### Worked exercise: finding the pressure that gives Ca2GeSnF8 (P4mm) a chosen minimum direct gap

Problem: at which pressure does the minimum direct gap of Ca2GeSnF8 (P4mm) reach 4.67 eV, within 0.01 eV? We answer this with calculations using HSE06 in VASP 6.6.1. Before these calculations, all structures had been relaxed with r2SCAN+rVV10. Only the settings 0, 1, 2, 3 and 4 GPa are available for the calculations.

The first run is at 4 GPa. It gives 4.58 eV.
A first result below the target at the outermost setting leaves only one direction open. The search therefore turns to 2 GPa and finds 4.66 eV.
The tolerance is met. The search took two runs.